Matching a desired elastic constant C44 within a set of crystals that contain germanium

The question here is which of 8 crystals that contain germanium has an elastic constant C44 of 35.54 GPa, within 1.00 GPa. The elastic constant C44 is calculated with RPBE in SIESTA, one candidate at a time.

The following table gives the mean nearest-neighbour distance of the candidates, as found in earlier calculations.

| candidate | structure | mean nearest-neighbour distance (Å) |
|---|---|---|
| ZrGeO3 | cubic perovskite | 2.2516 |
| Ge2SnPb | P-4m2 | 2.7760 |
| GeSn | zinc blende | 2.7381 |
| CdGeN2 | P3m1 | 1.9796 |
| SiGe | zinc blende | 2.4575 |
| SiGe2Sn | P-4m2 | 2.5581 |
| MgGeN2 | P3m1 | 1.9228 |
| NbGe2Sn | P-4m2 | 2.6310 |

Earlier results help here. Among crystals that contain germanium, those whose mean nearest-neighbour distance is larger mostly have an elastic constant C44 that is lower, and this guides the choice.

1. Starting with SiGe2Sn, we obtain 46.11 GPa.
2. The value lies above the target, so the next candidate should have a larger mean nearest-neighbour distance. We choose GeSn (2.7381 Å) and obtain 34.87 GPa.

This is the crystal we wanted, and the search ended after two runs.